A search among crystals that contain mercury for a chosen effective electron mass

This search looks among 12 crystals that contain mercury for an effective electron mass of 0.540 mₑ within 0.030 mₑ. Candidates are taken one by one, and each is calculated with PBEsol in VASP 6.6.1. Earlier calculations provide the band gap of all candidates, listed here.

| candidate | structure | band gap (eV) |
|---|---|---|
| Mg2CdHgSeS3 | Amm2 | 1.1 |
| Cu2HgSiS4 | Pmn2_1 | 0.5 |
| MgZn2Hg2Te5 | I-4m2 | 0.3 |
| Mg2Hg2Te3S | Pmm2 | 0.4 |
| Mg2ZnHgTe3S | Pmm2 | 0.5 |
| Mg5Cd2Hg3TeSeS8 | Pm | 0.3 |
| HgSn2C3N6 | C2/m | 1.2 |
| Rb4ZnHgCl8 | Pm | 3.1 |
| Zn2Cd9HgS12 | Cm | 1.0 |
| Hg3PBrO4 | P2_13 | 2.2 |
| Mg3HgSeS3 | P3m1 | 1.2 |
| KHgSe | C2/m | 0.7 |

The choice is guided by earlier results for crystals that contain mercury, in which a larger band gap mostly goes with a larger effective electron mass.

1. The search begins with Hg3PBrO4, for which the effective electron mass is 0.972 mₑ.
2. This is too high, so we move to a crystal with a smaller band gap: Zn2Cd9HgS12, with 1.0 eV. It gives 0.115 mₑ.
3. Since the result is below the target, the next candidate should have a larger band gap. We choose HgSn2C3N6 (1.2 eV), which gives 0.548 mₑ.

With this result inside the tolerance, the search stops here, after three runs.